**The strain along [001] under uniaxial stress that gives MnFeNi5Pt (Immm) a chosen mean nearest-neighbour distance**

The target is a mean nearest-neighbour distance of 2.530 Å for MnFeNi5Pt (Immm), within 0.001 Å. The setting to vary is strain along [001] under uniaxial stress. Each run uses SevenNet-0 in SevenNet 0.13.0. The settings at which a calculation may be performed are restricted to -1, 0, +1 and +2 %.

The first run is at 0 %. It gives 2.539 Å. This is too high. One run does not show which way to go. So the second run is at +2 %. It gives 2.521 Å. Draw a straight line through the last two results. It meets the target near +1.0 %. The closest setting is +1 %, which gives 2.530 Å. This is within the tolerance. The search ends here.